# Y2CdS4 (spinel): finding the pressure that gives a chosen mean nearest-neighbour distance

Which pressure brings the mean nearest-neighbour distance of Y2CdS4 (spinel) to 2.5848 Å, within 0.0010 Å? Calculations with MACE-MPA-0+D3(BJ), carried out in MACE, settle this. Runs are possible at 0, 0.5, 1 and 1.5 GPa and at no other setting.

A first calculation at 0.5 GPa gives 2.5996 Å. The value so far is too high. It is known that pressure usually brings the atoms closer together. The next setting is therefore 1 GPa, on the side this points to. It gives 2.5917 Å.

By a linear estimate, the target lies at about 1.44 GPa. The closest setting we can use is 1.5 GPa, which gives 2.5841 Å. This lies within the tolerance. The search ends here.